Target: a volume per atom of 30.2 Å³ for MgZnTe2 (P-4m2), within 0.1 Å³. Calculations with PBEsol in VASP 6.6.1 search over biaxial strain in the (001) plane. Only the settings -4.5, -3, -1.5 and 0 % are available for runs.

At 0 %, the result is 30.6 Å³. The value so far is too high. Since stretching a crystal usually gives it more volume, the next run uses -1.5 %, which gives 30.2 Å³. That meets the target of 30.2 Å³ within tolerance. The search stops here, after two runs.